At what number of layers does CuI (P4/nmm) reach a minimum direct gap of 2.15 eV, within 0.02 eV? Calculations with r2SCAN+D3(BJ) in GPAW can answer that, as follows. Of all the settings one might want, only 1, 2, 3 and 5 layers can actually be computed.

At 2 layers the result is 2.35 eV. That is too high, and from one run alone it is not clear which way to go, so a second run is made at 1 layer. It gives 2.62 eV. The last step went the wrong way, so the next run is at 5 layers, on the other side. It gives 2.15 eV. That is within tolerance of the target, so the search stops here.

For reference, the table below lists every run from above in the order they were run.

| layers | minimum direct gap (eV) |
|---|---|
| 2 | 2.35 |
| 1 | 2.62 |
| 5 | 2.15 |